Among 9 crystals of space group Pmmm, the search is for one with a longitudinal speed of sound of 4.45 km/s within 0.03 km/s, using SevenNet-0 calculations in SevenNet, one candidate at a time. Listed below is the volume per atom of every candidate, as obtained in earlier calculations.

| candidate | volume per atom (Å³) |
|---|---|
| CoNiW2 | 13.297 |
| CoNiMo2 | 13.151 |
| InCuAgIr | 16.235 |
| Na3InO2 | 17.822 |
| ScHfGa4 | 17.718 |
| FeCoPt2 | 13.516 |
| Pb4Te3Se | 34.113 |
| Li2MgAg | 18.153 |
| InNiCuPd | 14.562 |

The choice draws on earlier results for crystals of space group Pmmm: those with a larger volume per atom mostly show a lower longitudinal speed of sound. The search opens with Na3InO2, which gives 4.18 km/s. This is too low, so a crystal with a smaller volume per atom is next: InNiCuPd, with 14.562 Å³. It gives 4.31 km/s. Since the result is below the target, the next candidate has a smaller volume per atom. The choice is CoNiW2 (13.297 Å³), which gives 4.44 km/s. This crystal is the one the search was looking for, found after three runs.